**Mean nearest-neighbour distance of Lu (hcp) as a function of thickness of a film with (10-10) faces, and where it meets the target**

The question here is at which thickness of a film with (10-10) faces the mean nearest-neighbour distance of Lu (hcp) reaches 3.335 Å, within 0.002 Å. I answered it with PBE calculations in VASP 6.6.1. I should say that runs are possible at 9.1, 12.2, 15.2 and 18.2 Å and at nothing in between.

The first run, at 15.2 Å, gave 3.363 Å.

That is too high, and from one run alone it isn't clear which way to go, so the second run was at 9.1 Å. It gave 3.335 Å. That meets the target within the tolerance, so there was no need to go further. In all, the search used two runs.